Exercise: choosing from crystals that contain beryllium by formation energy

The exercise asked which of 12 crystals that contain beryllium had a formation energy of -0.83 eV/atom, within 0.03 eV/atom. The formation energy was calculated with PBE in Quantum ESPRESSO, one candidate at a time. The table below lists the mean nearest-neighbour distance of each candidate, taken from earlier calculations.

| candidate | mean nearest-neighbour distance (Å) |
|---|---|
| Mg2BeHg2Te5 (R3m) | 2.730 |
| Be4TeS7 (F-43m) | 2.136 |
| Mg3Be (P6_3/mmc) | 2.879 |
| ZnBe5O6 (Cm) | 1.673 |
| Zn4BeTe5 (I-4m2) | 2.617 |
| LiBeAs (P4/nmm) | 2.443 |
| Zn4BeSe5 (I-4m2) | 2.418 |
| ScBe2N2Cl (P-6m2) | 1.947 |
| Be2GaN2Cl (P-6m2) | 1.915 |
| Zn2Be2SeS3 (P3m1) | 2.207 |
| Be3Cd3Se5S (P3m1) | 2.347 |
| CaBe2CS (P3m1) | 2.031 |

Among crystals that contain beryllium, earlier results showed that the formation energy was mostly higher where the mean nearest-neighbour distance was larger. The search followed this trend.

The search started with LiBeAs. Its formation energy was -0.49 eV/atom.

Being too high, the result led to the choice of Zn2Be2SeS3, a crystal with a smaller mean nearest-neighbour distance of 2.207 Å, which yielded -0.82 eV/atom.

With the value inside the tolerance around the target of -0.83 eV/atom, this crystal was the answer, found after two runs.